Adjusting the biaxial strain in the (001) plane to give ScAl2InO6 (P2_1/c) a chosen minimum direct gap

Here I looked for the biaxial strain in the (001) plane that gives ScAl2InO6 (P2_1/c) a minimum direct gap of 1.83 eV, allowing a deviation of 0.01 eV. All runs used PBE in GPAW 26.7.0. Keep in mind that we can only run the calculations at -1, -0.5, 0, +0.5 and +1 %, so the answer has to be one of those settings.

Starting at 0 %, the value is 1.95 eV. Too high so far. To see which way the value moves, a second run was made at −1 %, with the result 2.08 eV. From the last two runs, a linear estimate gives about +0.92 %. Taking the nearest available setting, +1 %, the result is 1.83 eV. That is within the tolerance, so the search stops here.